### Which of the crystals that contain nitrogen has the wanted band gap

We look among 13 crystals that contain nitrogen for one with a band gap of 4.06 eV, within 0.20 eV. Each candidate is calculated separately with PBE+D3(BJ) in VASP. The structures used here were not relaxed with the same method: they had been relaxed with PBE beforehand. The table lists the mean atomic mass of the candidates, which is known in advance.

| candidate | structure | mean atomic mass (u) |
|---|---|---|
| Si3N4 | I-43d | 20.0 |
| GaN | wurtzite | 41.9 |
| GeSn5N8 | Pm | 55.6 |
| AlN | P6_3/mmc | 20.5 |
| InAlN2 | Pna2_1 | 42.5 |
| Zn2SiGeN4 | P2_1 | 35.9 |
| Ga3P2N | Cc | 47.5 |
| Al2Ga2As3N | R3m | 54.0 |
| B5P3N2 | Imm2 | 17.5 |
| Sn3N4 | P6_3/m | 58.9 |
| Si3N4 | P6_3/m | 20.0 |
| Zn4SiGe3N8 | P1 | 38.7 |
| Ge2N2O | Cmc2_1 | 37.9 |

For crystals that contain nitrogen, earlier results suggest a simple rule: a higher mean atomic mass usually means a smaller band gap. We let this rule steer the search.

The first candidate is GeSn5N8, and its band gap comes out as 0.16 eV. As the value falls short of the target, the next candidate is chosen with a lower mean atomic mass. This is Si3N4 (I-43d) (20.0 u), which yields 4.04 eV. So this is the crystal we were looking for.